To find out which biaxial strain in the (10-10) plane brought the band gap of GaInO3 (R32) to 1.254 eV (within 0.020 eV), I did a series of calculations in VASP with PBEsol. Only the settings -1.5, 0, +1.5 and +3 % were available for runs, so I could not check anything in between.

At -1.5 %, the first result was 1.657 eV. The result from the first run, made at an end setting, was too high. Because no setting existed past that end, the search could only continue in one direction, and 0 % gave 1.594 eV. That moved in the right direction but fell short, so I went further, to +1.5 %, which gave 1.444 eV. A linear estimate from the previous two points gave about +3.4 %. I ran the nearest available setting, +3 %, which gave 1.257 eV. Since that was close enough to 1.254 eV, no further runs were needed.